At which biaxial strain in the (001) plane does the density of InAg2 (Cm) come to 9.417 g/cm³, within a tolerance of 0.010 g/cm³? To answer this, a series of MACE-MPA-0 calculations was run in MACE. Calculations are available only at -2.4, -1.2, 0 and +1.2 %, so the answer can be given only in terms of these settings.

A first calculation at 0 % gives a value of 9.278 g/cm³. It is established that stretching a crystal usually lowers its density. As the value found up to this point is too low, the search continued at −1.2 %, where the calculation gave 9.352 g/cm³. A linear estimate based on the last two runs puts the target near −2.3 %. Since the closest setting available is −2.4 %, the run is made there, with a result of 9.421 g/cm³. The result is thus within the tolerance, which concludes the search after three runs.

Taken together, the runs of this section appear in the following table in chronological order.

| strain (%) | density (g/cm³) |
|---|---|
| 0 | 9.278 |
| −1.2 | 9.352 |
| −2.4 | 9.421 |